Setting the density of Ti3C2 (R3m) by biaxial strain in the (0001) plane

Target: a density of 4.48 g/cm³ for Ti3C2 (R3m), tolerance 0.01 g/cm³. Variable: biaxial strain in the (0001) plane. Calculations: PET-OMat-S in UPET. The set of permitted settings is 0, +1, +2 and +3 %. Runs outside this set are not possible.

At 0 %, the first result is 4.56 g/cm³.

Stretching a crystal usually lowers its density. With the value too high, this points to +1 % as the next setting. Result: 4.50 g/cm³.

The step was too small. Going further, to +2 %, gives 4.43 g/cm³.

The results for the adjacent settings +1 % and +2 % enclose 4.48 g/cm³, yet each lies outside the tolerance. The closest result belongs to +1 % and amounts to 4.50 g/cm³. Joining the two results by a straight line gives an estimate of about +1.3 % for the target.